Biaxial strain in the (100) plane as a means of setting the mean nearest-neighbour distance of Si3GeO8 (C2/m)

Using UPET 0.3.1 with PET-MAD-S 1.6, we determine the biaxial strain in the (100) plane at which the mean nearest-neighbour distance of Si3GeO8 (C2/m) comes to 1.762 Å, allowing a tolerance of 0.002 Å. Runs are limited to -1, 0, +1 and +2 %, and no intermediate settings are available.

A first calculation is made at 0 % and gives 1.771 Å.
Physically, stretching a crystal usually moves its atoms apart. As the value so far is too high, the next run was made with -1 %, which yields 1.761 Å.
This lies within the tolerance, and the search is complete after two runs in total.
Interpolated between the calculated points, 1.762 Å is reached at about -0.90 %.